Finding the pressure that gives In2TeS (R-3m) a chosen density

Using SevenNet-0 in SevenNet 0.13.0, we look for the pressure at which In2TeS (R-3m) has a density of 6.096 g/cm³, give or take 0.008 g/cm³. In this workflow the setting can take the values 0, 0.5, 1 and 1.5 GPa and nothing in between.

We start at 0 GPa and obtain 5.926 g/cm³. The next run uses 1 GPa. It was chosen because the value so far is too low and because pressure raises the density. The result is 6.040 g/cm³. From a straight line through the last two points, the target should lie near 1.49 GPa. The nearest setting we can use is 1.5 GPa, and it gives 6.093 g/cm³. This meets the target within the tolerance, and the search is complete after three runs.